A crystal with the wanted effective electron mass, picked from crystals of space group P3m1

Goal: find which of 10 crystals of space group P3m1 has an effective electron mass of 0.346 mₑ, within 0.030 mₑ. We calculate the effective electron mass one candidate at a time with rSCAN in Quantum ESPRESSO 7.5. Structures come from an earlier relaxation with r2SCAN. The table below gives the band gap of each candidate, taken from earlier calculations.

\begin{tabular}{lr}
\hline
candidate & band gap (eV) \\
\hline
LaScO3 & 4.04 \\
MgZnO2 & 2.34 \\
MgZrN2 & 2.63 \\
ZrCdN2 & 1.54 \\
Al5BN6 & 4.47 \\
Sc5BN6 & 1.60 \\
B2PN & 0.74 \\
Mg2ZnCdO4 & 1.21 \\
AlBN2 & 4.24 \\
NaAgCl2 & 2.51 \\
\hline
\end{tabular}

The choice is guided by earlier results for crystals of space group P3m1, where a larger band gap mostly came with a larger effective electron mass.

1. The first run is LaScO3, giving 0.987 mₑ.
2. The last result is above the target, so the search moves to a smaller band gap. Mg2ZnCdO4, with 1.21 eV, gives 0.295 mₑ.
3. Drawing a straight line through the two latest points suggests a band gap near 1.42 eV. So next is ZrCdN2 (1.54 eV): 0.255 mₑ.
4. The result for ZrCdN2 goes against the guide, so there is more at play than band gap. We keep going. To bring the value up, we take Sc5BN6, a crystal with a larger band gap of 1.60 eV. The result is 0.332 mₑ.

This one fits 0.346 mₑ within the tolerance, so the search ends here after four runs.